The volume per atom of Nb4Se3S5 (P3m1) versus the biaxial strain in the (0001) plane, and where it meets the target

Using r2SCAN+D3(BJ) in VASP, I searched for the biaxial strain in the (0001) plane at which Nb4Se3S5 (P3m1) has a volume per atom of 21.2 Å³, within 0.1 Å³. Settings other than 0, +1, +2 and +3 % could not be run, so only those values are covered.

The first run, at 0 %, gives 20.5 Å³. The value so far is too low. Since stretching a crystal usually gives it more volume, the next setting to try is +1 %, which gave 20.8 Å³. A straight line through the last two runs reaches the target at about +2.3 %. The nearest available setting is +2 %, which gives 21.1 Å³. With that, the target is met within tolerance and no further runs are needed.